Problem: at which biaxial strain in the (0001) plane does the density of GaSe (R3m) reach 5.06 g/cm³, to within 0.01 g/cm³? We answer this with PBE+D3(BJ) calculations in VASP. Keep in mind that calculations are available only at -2, -1, 0, +1 and +2 %, so the answer has to be one of these settings.

The calculation at +2 % comes out at 4.93 g/cm³.

So far the result is too low. Recall that stretching a crystal usually lowers its density. Following that, we try 0 % next and obtain 5.06 g/cm³.

That is within the tolerance, which ends the search after two runs.